Using the unnamed code with PBEsol, we calculate the transverse speed of sound of 9 crystals of space group P3m1, one at a time, looking for a value of 2.2 km/s within 0.1 km/s.

The table below lists the mean nearest-neighbour distance of every candidate, taken from earlier calculations.

| candidate | mean nearest-neighbour distance (Å) |
|---|---|
| NbMoN | 2.111 |
| Cd6Se5S | 2.603 |
| ZrMoN | 2.147 |
| Zr2VCN2 | 2.186 |
| HfMo2SiC4 | 1.999 |
| Ta2WCN2 | 2.190 |
| Ti2VCN2 | 2.076 |
| Hf2VCN2 | 2.169 |
| CuAuPdSn2 | 2.632 |

For crystals of space group P3m1, previous calculations suggest that as the mean nearest-neighbour distance rises, the transverse speed of sound tends to fall. We choose the next candidate on that basis.

For Ti2VCN2, the first candidate, the calculated transverse speed of sound is 6.1 km/s.

Too high. A larger mean nearest-neighbour distance should help, so Cd6Se5S is next, with a mean nearest-neighbour distance of 2.603 Å. It gives 1.7 km/s.

The result is below the target, so we move to a crystal with a smaller mean nearest-neighbour distance. We choose Zr2VCN2 (2.186 Å), which gives 4.9 km/s.

To bring the value down, we pick a crystal with a larger mean nearest-neighbour distance: Ta2WCN2, at 2.190 Å. This gives 4.1 km/s.

After four runs, the search stops without a match. Judging by the results so far and the rule that guided the search, the crystal we want should have a mean nearest-neighbour distance between 2.190 Å and 2.603 Å, but none of the untried candidates falls in that range. The closest result was that of Cd6Se5S, at 1.7 km/s.